Which of these 14 crystals that contain potassium has a minimum direct gap of 4.30 eV, within 0.20 eV? The minimum direct gap is calculated for one candidate at a time with r2SCAN in GPAW 26.7.0.

From earlier calculations, we already know the formation energy of every candidate. The table lists them.

| candidate | structure | formation energy (eV/atom) |
|---|---|---|
| KAgGeS3 | P2_1 | -0.703 |
| KCa4AsO3 | P-6m2 | -2.088 |
| KAlMo2O8 | P-3m1 | -2.452 |
| K3SiBr7 | P4/mbm | -1.489 |
| K2PbBr6 | P4/mnc | -1.361 |
| KBaF3 | cubic perovskite | -3.166 |
| KScTi2O6 | Pmm2 | -3.218 |
| K3PCl6 | Fm-3m | -1.525 |
| K4ZnP2 | R-3m | -0.534 |
| K5PS4Cl2 | Amm2 | -1.489 |
| K4ZnP2 | C222_1 | -0.520 |
| K2TeOF4 | Cmcm | -2.472 |
| KHf2BiO6 | Amm2 | -2.877 |
| K2PtCl4 | P4/mmm | -1.588 |

Earlier results for crystals that contain potassium show that those with a higher formation energy mostly have a smaller minimum direct gap. We use this to choose the next candidate.

1. The first candidate is KAgGeS3. Its minimum direct gap comes out at 2.39 eV.
2. The last result sits below the target. Next comes K2PtCl4, with its lower formation energy of -1.588 eV/atom, and it gives 2.16 eV.
3. With K2PtCl4 the result moved further from the target, so the formation energy is only a rough guide. We continue. Since the result is too low, we turn to KHf2BiO6, which has a lower formation energy (-2.877 eV/atom). It gives 4.44 eV.

This is the crystal we were looking for, so the search stops here.